ThZrTiO6 (Cm): setting the volume per atom by adjusting the strain along [100] under uniaxial stress

The aim was a volume per atom of 13.65 Å³ for ThZrTiO6 (Cm), within 0.01 Å³, by adjusting the strain along [100] under uniaxial stress. All runs were HSE06 calculations in the unnamed code. The set-up only allows runs at -1.6, -0.8, 0, +0.8 and +1.6 %, so I can't check any intermediate values.

To begin with I did a run at 0 % and got 13.72 Å³. So far the value had come out too high. As stretching a crystal usually gives it more volume, the sensible next step was -0.8 %, and that run gave 13.68 Å³. A linear estimate from the last two points puts the target at roughly -1.40 %, so the next run was at -1.6 %, the closest available setting, giving 13.65 Å³. That falls within the tolerance, so no further runs were needed.